Aim: to find which of 12 crystals that contain lithium has a band gap of 2.234 eV, within 0.200 eV. The band gap is calculated with G0W0@PBE in VASP, one candidate at a time. Geometries were taken from a prior relaxation with PBEsol. Known mean atomic mass of the candidates:

```
candidate                  mean atomic mass (u)
Li2ZrO3 (C2/c)                             25.5
CsRbLiInCl6 (F-43m)                        55.3
LiNb2HO6 (R3)                              29.0
LiSbTe2 (R-3m)                             96.0
LiVCu2S4 (P-42m)                           39.2
NaSrLiGeS4 (I-4)                           39.8
SrLi2SnS4 (I-42m)                          43.6
LiNbO3 (cubic perovskite)                  29.6
CaLiSb (P4/nmm)                            56.3
Li3BrCl2 (I4/mmm)                          28.6
SrLi3GaTe4 (P-43m)                         76.5
Ba2LiReO6 (Fm-3m)                          56.4
```

Among crystals that contain lithium, earlier calculations indicate that a higher mean atomic mass usually goes with a smaller band gap, and the search is guided accordingly. The first candidate is Li2ZrO3, and its band gap comes out at 5.771 eV. The result exceeds the target. The next candidate therefore has a higher mean atomic mass: Ba2LiReO6 (56.4 u), which gives 3.384 eV. A straight line through the last two results puts the target at a mean atomic mass of about 71.3 u. Of the remaining candidates, SrLi3GaTe4 (76.5 u) comes nearest, and it gives 2.045 eV. That identifies the crystal in question, and the search stops here.